Using PW91 in SIESTA, we calculated the formation energy for one candidate at a time in order to find which of 10 crystals that contain zirconium reaches -3.2340 eV/atom within 0.1000 eV/atom.

The mean nearest-neighbour distance of each candidate, as obtained in earlier calculations, appears in the table below.

```
candidate   structure  mean nearest-neighbour distance (Å)
ZrSiO4       I4_1/amd                               1.7306
SrZrAl2O6      P4/mmm                               1.9989
Zr3Hf2TiN4         Cm                               2.1914
ZrTaAlC3         C2/c                               2.2140
Li4Zr3Ti         I4mm                               2.9872
Zr2TiN3        I4/mmm                               2.1993
ZrTiZn2O6        C2/m                               1.9656
ZrTi7N4            Cm                               2.0895
Zr3HfTi2N4         Cm                               2.1648
ZrTe        NiAs type                               2.9466
```

The selection relied on a trend seen in earlier results for crystals that contain zirconium, in which a larger mean nearest-neighbour distance usually accompanies a higher formation energy.

For the first candidate, ZrTi7N4, the calculation gave -1.4710 eV/atom. Since the value was too high, ZrSiO4 was calculated next, its mean nearest-neighbour distance of 1.7306 Å being smaller. The result was -3.2353 eV/atom. This crystal thus satisfies the target of -3.2340 eV/atom and concludes the search.